### Determination of the biaxial strain in the (0001) plane at which SiC (P6_3mc) attains a specified maximum zone-centre phonon frequency without LO shift

For SiC (P6_3mc), runs with PBEsol in GPAW were used to locate the biaxial strain in the (0001) plane that gives a maximum zone-centre phonon frequency without LO shift of 898.28 cm⁻¹ ± 1.00 cm⁻¹. The search is restricted to the computed settings, namely -1, 0, +1 and +2 %.

The run at 0 %, the first of the series, gives 908.17 cm⁻¹.

The value is higher than required. A second run, at +1 %, is needed to see which way it changes, and it gives 898.56 cm⁻¹.

The search therefore ends, having required two runs in total.